# Finding the biaxial strain in the (001) plane that gives ZnCd2HgS4 (Pm) a desired mean nearest-neighbour distance

At which biaxial strain in the (001) plane does the mean nearest-neighbour distance of ZnCd2HgS4 (Pm) come to 2.3966 Å, within a tolerance of 0.0020 Å? To answer this, a series of LDA calculations was run in SIESTA 5.4.2. Calculations are available only at -3, -1.5, 0, +1.5 and +3 %, so the answer can be given only in terms of these settings.

Starting at 0 %, the first run returns 2.4175 Å. The present value is too high. Given that stretching a crystal usually moves its atoms apart, the appropriate step is towards -1.5 %, and the run at that setting returned 2.4068 Å. A linear estimate based on the last two runs puts the target near -2.9 %. Since the closest setting available is -3 %, the run is made there, with a result of 2.3975 Å. The result is thus within the tolerance, which concludes the search after three runs.

The table below summarises these runs, each listed in its place in the sequence of the work.

```
strain (%),mean nearest-neighbour distance (Å)
0,2.4175
-1.5,2.4068
-3,2.3975
```